The aim is to find, among 11 crystals that contain tin, a crystal whose formation energy is -2.55 eV/atom within 0.10 eV/atom. Each candidate is calculated in turn with HSE06 in the unnamed plane-wave code. Each candidate's mean nearest-neighbour distance is known from earlier calculations and appears in the following table.

| candidate | mean nearest-neighbour distance (Å) |
|---|---|
| CeSnO4 (P4/mmm) | 2.24 |
| AuSn (NiAs type) | 2.84 |
| ZrSnO4 (I4_1/a) | 2.00 |
| Zr4Ti3SnO16 (Pmm2) | 2.02 |
| CuAuPd4Sn2 (Pmmm) | 2.78 |
| Zn2Sn2Sb3P (C2) | 2.54 |
| ZnSnSb2 (I-42d) | 2.70 |
| RhSn2 (fluorite) | 2.74 |
| CeSnO4 (P4/nmm) | 2.25 |
| ZnSnP2 (I-42d) | 2.43 |
| SnPb3Te4 (Pm-3m) | 3.24 |

Within crystals that contain tin, mean nearest-neighbour distance and formation energy mostly rise together in earlier results, with a larger mean nearest-neighbour distance giving a higher formation energy. This guides which candidate comes next. The first candidate is ZnSnSb2, and its formation energy comes out as -0.13 eV/atom. Too high, so the search moves to a smaller mean nearest-neighbour distance. ZrSnO4, at 2.00 Å, gives -2.56 eV/atom. The answer is ZrSnO4, with -2.56 eV/atom, after two runs.